Finding the pressure that gives Co2Ni2RuSi10 (R3m) a chosen mean nearest-neighbour distance

The pressure is varied until the mean nearest-neighbour distance of Co2Ni2RuSi10 (R3m), calculated with PET-OMat-S in UPET 0.3.1, lies within 0.0030 Å of 2.2746 Å. Calculations are available only at 0, 3, 6 and 12 GPa.

The first run, at 0 GPa, gives 2.3248 Å. So far the result is too high, and pressure usually brings the atoms closer together. The search therefore continues with 6 GPa, giving 2.2976 Å. The last two runs, joined by a straight line, point to about 11.1 GPa. At 12 GPa, the nearest available setting, the value is 2.2745 Å. This is within the tolerance, so the search ends after three runs.